### Crystals that contain titanium screened for a given density of states near the Fermi level

Which of 9 crystals that contain titanium has a density of states near the Fermi level of 0.49 states/eV per atom, within 0.01 states/eV per atom? Candidates were calculated one at a time with PBE in Quantum ESPRESSO 7.5. Each candidate's volume per atom, known from previous calculations, is shown in the table below.

\begin{tabular}{lr}
\hline
candidate & volume per atom (Å³) \\
\hline
TiWN2 (P-3m1) & 9.947 \\
Ca2TiRuO6 (I4/m) & 11.571 \\
TiAgS2 (R3m) & 17.783 \\
Ti3MoSi4 (Pm) & 14.683 \\
TiVSi3Ge (C2) & 13.931 \\
Ti3Nb2N5 (R-3m) & 10.070 \\
TiW4 (R-3m) & 16.033 \\
HfTiBN (R3m) & 11.709 \\
TiAg (P4/nmm) & 17.502 \\
\hline
\end{tabular}

Earlier results for crystals that contain titanium showed that those with a larger volume per atom mostly had a higher density of states near the Fermi level. This guided the choice of candidates.

The first candidate was Ti3Nb2N5, with a density of states near the Fermi level of 0.40 states/eV per atom.

The result was too low. Next came HfTiBN, with a larger volume per atom of 11.709 Å³, which gave 0.22 states/eV per atom.

Against the rule of thumb, HfTiBN took the result further from the target. The volume per atom was clearly not the only factor, and the search continued. Since the value fell short of the target, TiAg, with its larger volume per atom of 17.502 Å³, was taken next, giving 0.49 states/eV per atom.

This crystal met the target within the tolerance, so the search ended here.